We search for the biaxial strain in the (0001) plane that brings the strain normal to the plane of SiO2 (P3_221) to 1.2 %, with a tolerance of 0.2 %. Each run uses Tersoff in LAMMPS. The choice of settings is limited to -2.4, -1.2, +1.2 and +2.4 %.

A first run at -2.4 % returns 2.5 %. The value so far is too high. Since a crystal that is stretched in a plane usually gets thinner across it, the next run uses -1.2 %. It gives 1.2 %. The value is close enough to the target, so the search ends after two runs.